### On the dependence of the strain normal to the plane of MgMnZnN3 (Cc) on biaxial strain in the (100) plane

This section determines the biaxial strain in the (100) plane at which MgMnZnN3 (Cc) attains a strain normal to the plane of 2.3 %, within 0.2 %, using PBE calculations carried out in Quantum ESPRESSO. Calculations are available at -2.4, -1.2, +1.2 and +2.4 % and at no other settings.

A first calculation is made at +2.4 % and returns -1.8 %. With the current result too low, the next step follows from the fact that a crystal that is stretched in a plane usually gets thinner across it. That step is -1.2 %, and its value is 1.0 %. A linear estimate from the last two results puts the target near -2.9 %. The closest setting that can be used is -2.4 %, where the result is 2.2 %. Since this falls within the tolerance, the search is complete.